Aim: among 11 crystals of space group F-43m, find one with a formation energy of −1.05 eV/atom, within 0.09 eV/atom. Candidates are calculated one by one with HSE06 in VASP. From earlier calculations, the candidates have the following mean nearest-neighbour distances:

\begin{tabular}{lr}
\hline
candidate & mean nearest-neighbour distance (Å) \\
\hline
Li6PBrO5 & 1.8546 \\
MgZrAlIr & 2.7730 \\
LiScRhSb & 2.7641 \\
Li6PIO5 & 1.8701 \\
HfSiO4 & 1.6688 \\
BaCaScTaO6 & 2.1678 \\
TiSiO4 & 1.6459 \\
SiGe6O8 & 1.8190 \\
LiLuRhSb & 2.8281 \\
SiPbO4 & 1.6712 \\
Li6PClO5 & 1.8461 \\
\hline
\end{tabular}

Since a larger mean nearest-neighbour distance has mostly meant a higher formation energy for crystals of space group F-43m in earlier results, the next candidate is picked by its mean nearest-neighbour distance.

The first candidate, HfSiO4, gives −3.24 eV/atom.

To go up, the next choice is LiLuRhSb, whose mean nearest-neighbour distance of 2.8281 Å is larger. It gives −1.02 eV/atom.

This is the crystal that was wanted, and the search ends.